The volume per atom of Al4Se3S (P3m1) depends on the biaxial strain in the (0001) plane. We look for the biaxial strain in the (0001) plane at which it equals 23.147 Å³, within 0.030 Å³. All runs use PBE+D3(BJ) in GPAW 26.7.0. Runs are possible only at the settings -1.5, -1, -0.5 and 0 %.

We begin at 0 %. The result is 23.679 Å³. Physics helps here: stretching a crystal usually gives it more volume. The current value is too high. So we move to -1 %. Its result is 23.334 Å³. From the last two points, a straight line predicts the target at roughly -1.54 %. We choose -1.5 %, which is closest. The result is 23.157 Å³. The value matches the target within the tolerance. The search is complete after three runs.

The table below lists all runs described above. They appear in the order in which they were made.

```
strain (%)  volume per atom (Å³)
0                         23.679
-1                        23.334
-1.5                      23.157
```